**The density of GeSn2C (P-4m2) as a function of pressure**

The question considered here is the pressure at which GeSn2C (P-4m2) attains a density of 6.063 g/cm³, with a tolerance of 0.020 g/cm³. Calculations with PET-OMat-S, carried out in UPET, are used to answer it. Calculations are available only at 0, 2, 4 and 6 GPa.

Starting at 0 GPa, the calculation gives 5.904 g/cm³. So far the result is too low. It is known that pressure raises the density. The search therefore moves to 4 GPa, and the result there is 6.215 g/cm³. The last two results, joined by a straight line, point to about 2.0 GPa. The nearest available setting is used, at 2 GPa, and gives 6.068 g/cm³. This is within the tolerance of the target, and the search ends here.